## Mean nearest-neighbour distance of Ga2O3 (R-3c) as a function of share of Ga replaced by Al

For Ga2O3 (R-3c), the share of Ga replaced by Al is sought that gives a mean nearest-neighbour distance of 1.8730 Å to within 0.0040 Å. Each setting is evaluated with PBEsol in VASP 6.6.1. Runs can be carried out at 0, 25, 50, 75 and 100 %, and at no other settings.

Starting at 0 %, the calculation returns 1.9317 Å. Because the opening run at the extreme end of the range already produced a value above the target, the search could move in one direction only. At 25 % the result was 1.9077 Å. Drawing a straight line through the two most recent results puts the target near 61 %. The closest setting that can be used, 50 %, yields 1.8852 Å. From a straight line through the latest two points, the target is expected at about 64 %. The next run therefore uses 75 %, the closest available setting, and yields 1.8731 Å. Since the target of 1.8730 Å is met within the tolerance, the search stops here.